# Searching crystals of space group I4/mmm for a target mean nearest-neighbour distance

The task is to find, among 12 crystals of space group I4/mmm, a crystal whose mean nearest-neighbour distance is 2.9622 Å within 0.0300 Å. Calculations with PET-MAD-S 1.6 in UPET 0.3.1 treat one candidate after another. Each candidate's mean atomic mass is already available, as listed here.

| candidate | mean atomic mass (u) |
|---|---|
| K2MgI4 | 87 |
| Hf6Ta | 179 |
| NaZn2Ga2 | 59 |
| Sc3GaN4 | 33 |
| ZrTi4N5 | 35 |
| Cr2Tl | 103 |
| Hf2Ag | 155 |
| Ti2Ag | 68 |
| CsAuI3 | 142 |
| Cs2SnPbBr2Cl4 | 89 |
| Zr2Ag | 97 |
| Zn3Br4F2 | 62 |

For crystals of space group I4/mmm, previous calculations show a trend: the mean atomic mass and the mean nearest-neighbour distance mostly rise together. A higher mean atomic mass therefore suggests a larger mean nearest-neighbour distance. The first candidate is ZrTi4N5, with a mean nearest-neighbour distance of 2.0982 Å. The result is below the target. We turn to CsAuI3, whose mean atomic mass is higher at 142 u, and obtain 2.9628 Å. This result lies within the tolerance, which identifies the crystal being searched for.